Matching a target density within crystals of space group P-3m1 that contain oxygen

Which of 12 crystals of space group P-3m1 that contain oxygen has a density of 8.9 g/cm³, within 0.2 g/cm³? The density is calculated with PET-OMAD-S in UPET, one candidate at a time. Known mean atomic masses of the candidates:

<table>
<tr><th>candidate</th><th>mean atomic mass (u)</th></tr>
<tr><td>ReW2O9</td><td>58</td></tr>
<tr><td>LaIn2SbO6</td><td>59</td></tr>
<tr><td>K2W3O9</td><td>55</td></tr>
<tr><td>Ag2W3O9</td><td>65</td></tr>
<tr><td>Bi2SO2</td><td>96</td></tr>
<tr><td>TiSiO4</td><td>23</td></tr>
<tr><td>MoTe2O9</td><td>41</td></tr>
<tr><td>Ba3MgNb2O9</td><td>51</td></tr>
<tr><td>MgZn5O6</td><td>37</td></tr>
<tr><td>Sc2O3</td><td>28</td></tr>
<tr><td>Sr3Hf2SnO9</td><td>59</td></tr>
<tr><td>SnSiO4</td><td>35</td></tr>
</table>

The choice is guided by a trend seen in earlier results for crystals of space group P-3m1 that contain oxygen: where the mean atomic mass is higher, the density is mostly higher. The first candidate is Ba3MgNb2O9. Its density comes out as 6.3 g/cm³. Since the value falls short of the target, we turn to a crystal with a higher mean atomic mass, Ag2W3O9 (65 u). Its result is 8.7 g/cm³. With a result this close to 8.9 g/cm³, this crystal is the one looked for, and the search is complete.